## Searching crystals that contain sodium for a given mean nearest-neighbour distance

This entry searches 11 crystals that contain sodium for a mean nearest-neighbour distance of 3.440 Å within 0.050 Å, calculating one candidate at a time by PBE in CP2K.

The table below gives the known mean atomic mass of all candidates.

```
candidate      structure  mean atomic mass (u)
Na2MoSiO6            R-3                    27
Na2AlGaSi4O12         C2                    22
KNaPb7              P3m1                   168
NaIrSi3             I4mm                    60
Na7LiO4            P-43m                    19
NaSr3BiO6           R-3c                    54
NaS            CsCl type                    28
NaLiV2O6            C2/c                    23
NaVO3               C2/c                    24
NaSbS2              R-3m                    52
K2NaAlF6           Fm-3m                    24
```

In earlier results for crystals that contain sodium, crystals with a higher mean atomic mass mostly had a larger mean nearest-neighbour distance. I rely on this when picking the next candidate.

Na7LiO4 comes first and gives 2.374 Å. Since the result lies below the target, I choose a candidate with a higher mean atomic mass. It is NaIrSi3 (60 u), and the result is 2.533 Å. The value falls short of the target. Next comes KNaPb7, with a higher mean atomic mass of 168 u, and it gives 3.434 Å. This crystal meets the target of 3.440 Å, so the search ends here.